# The transverse speed of sound of Si (diamond) as a function of share of Si replaced by C

Using PBEsol in Quantum ESPRESSO 7.5, we looked for the share of Si replaced by C at which the transverse speed of sound of Si (diamond) comes to 8.089 km/s, allowing a deviation of 0.400 km/s. The available runs are restricted to 0, 62.5, 87.5 and 100 %, and intermediate settings were not computed.

We started at 100 %, which gives 12.201 km/s. With the first run at an extreme setting giving too high a value, there was only one way to go, and 87.5 % was run next, giving 10.016 km/s.

The change was in the right direction but too small, and the next run, at 62.5 %, goes further. It gives 8.173 km/s. This lies within the tolerance around the target of 8.089 km/s, so the search ends after three runs.